Choice of pressure for a target lattice parameter c in HfAl3 (I4/mmm)

At what pressure does HfAl3 (I4/mmm) have a lattice parameter c of 16.789 Å, to within 0.030 Å? I find out with calculations in UPET, using PET-OMAD-S. Only the settings 0, 2.5, 5 and 10 GPa are open to calculation.

A first calculation at 0 GPa yields 17.046 Å. Because pressure usually shortens the lattice parameters, a value that is too high tells me which side to search. I choose 5 GPa and obtain 16.775 Å. This result lies close enough to 16.789 Å, and the search ends after two runs. Exactly 16.789 Å would, by interpolation between the runs, lie at about 4.74 GPa.